The target is a formation energy of -1.916 eV/atom, with a tolerance of 0.060 eV/atom, among 10 crystals of three elements. Each candidate is calculated separately with SevenNet-l3i5+D3(BJ) in SevenNet. Earlier calculations already provide the mean nearest-neighbour distance of all candidates:

```
candidate	structure	mean nearest-neighbour distance (Å)
YAlN2	C2/m	2.0522
GeCO4	F-43m	1.4327
Na2HF	P4/mmm	2.3138
ZrGeO4	Cmmm	1.9510
SiGeO4	P2_1	1.6437
BiOF	Fddd	2.3246
KBiS2	R-3m	2.9199
In6Te5S	Cm	2.8083
ZrHfCl8	P2	2.3927
LiHF2	R-3m	1.3653
```

For crystals of three elements, earlier results link a larger mean nearest-neighbour distance to a higher formation energy in most cases. This is used to pick the next candidate.

1. The first candidate is ZrGeO4, with a formation energy of -2.458 eV/atom.
2. The last result lies below the target. Going to a larger mean nearest-neighbour distance, the choice is BiOF with 2.3246 Å, giving -1.902 eV/atom.

This is close enough to -1.916 eV/atom, and the search ends here after two runs.